Determining the biaxial strain in the (0001) plane that yields a target minimum direct gap in Al4Sb3As (R3m)

For Al4Sb3As (R3m), the biaxial strain in the (0001) plane is to be found at which the minimum direct gap equals 0.415 eV within 0.008 eV. To this end, a series of calculations is performed in the unnamed code with PBEsol. Runs were possible at 0, +1, +2 and +3 % only, and the discussion below is confined to these settings.

The first calculation, at +1 %, gives 0.374 eV. The result is too low. Since one run alone does not indicate the direction in which to proceed, a further calculation follows at +3 %, which yields 0.256 eV.

Drawing a straight line through the two most recent results, the target would be met at approximately +0.3 %. The calculation is therefore made at 0 %, the nearest available setting, and gives 0.413 eV. The result agrees with the target of 0.415 eV to within the tolerance, so no further runs are required.

In summary, the complete sequence of runs is set out in the following table.

\begin{tabular}{lr}
\hline
strain (\%) & minimum direct gap (eV) \\
\hline
1 & 0.374 \\
3 & 0.256 \\
0 & 0.413 \\
\hline
\end{tabular}